At what biaxial strain in the (001) plane does the lattice thermal conductivity at 300 K of Al2GaN3 (I-4m2) reach 131 W/(m K), within 1 W/(m K)? Calculations with PET-OMat-S+D3(BJ) in UPET answer this. Only -3, -2, -1 and 0 % are open to calculation.

We start at 0 % and get 120 W/(m K). The result is too low, and the first run sat at the edge of the range. So only one direction is left. Running -2 % gives 134 W/(m K).

The runs at -2 % and 0 % lie on either side of the target. A run at -1 %, between them, gives 127 W/(m K). The search ends without a match. The target, 131 W/(m K), lies between the results for -2 % and -1 %, and both miss the tolerance. Closest: -2 %, giving 134 W/(m K). Linear interpolation puts the target near -1.6 %.